### AlP (zinc blende): adjusting share of Al replaced by Ga to reach a set volume per atom

We looked for the share of Al replaced by Ga at which AlP (zinc blende) has a volume per atom of 20.49 Å³, to within 0.02 Å³, using r2SCAN in the unnamed plane-wave code. The possible settings were 0, 25, 50, 75 and 100 %, and runs were restricted to these.

A first run was made at 100 % and gave 20.25 Å³. After the first run at the end of the range gave too low a value, the only settings left were on one side of it. We ran 75 % next. The result was 20.34 Å³. Drawing a straight line through the last two results put the target near 33 %. The closest setting we could use was 25 %. It gave 20.49 Å³. That result met the target of 20.49 Å³, and no further runs were made.